The task is to find, among 10 sulfur-doped crystals, one with a change in volume per atom of 4.19 % ± 0.20 %. Candidates are calculated one by one with r2SCAN in GPAW.

For each candidate, the distance to the site's neighbours is already known from earlier calculations. The values follow.

| candidate | crystal structure | defect | mean distance to neighbours (Å) |
|---|---|---|---|
| InCl | Cmcm | S-doped, cell of 24 atoms | 2.813 |
| SiC | P6_3mc | S-doped, cell of 32 atoms | 2.285 |
| Li3P | P6_3/mmc | S-doped, cell of 24 atoms | 2.692 |
| GaInSb2 | P3m1 | S-doped, cell of 36 atoms | 2.610 |
| B6P | R-3m | S-doped, cell of 28 atoms | 1.884 |
| Si2GeN4 | Imma | S-doped, cell of 28 atoms | 2.215 |
| CdP2 | I4_122 | S-doped, cell of 24 atoms | 2.191 |
| BaAl2O4 | P6_322 | S-doped, cell of 42 atoms | 2.239 |
| InAlN2 | Cm | S-doped, cell of 36 atoms | 2.390 |
| AlP | zinc blende | S-doped, cell of 54 atoms | 2.442 |

Among sulfur-doped crystals, those with a larger distance to the site's neighbours mostly have a smaller change in volume per atom. Earlier results show this. The search uses it.

First comes S-doped Si2GeN4, with a change in volume per atom of 5.25 %.

The value is too high. So the next pick is S-doped SiC, whose distance to the site's neighbours is larger, at 2.285 Å. It gives 3.58 %.

A straight line through the last two results puts the target at a distance to the site's neighbours of about 2.259 Å. Of the candidates left, S-doped BaAl2O4 is closest, at 2.239 Å. It gives 4.26 %.

This is the crystal sought. The search took three runs.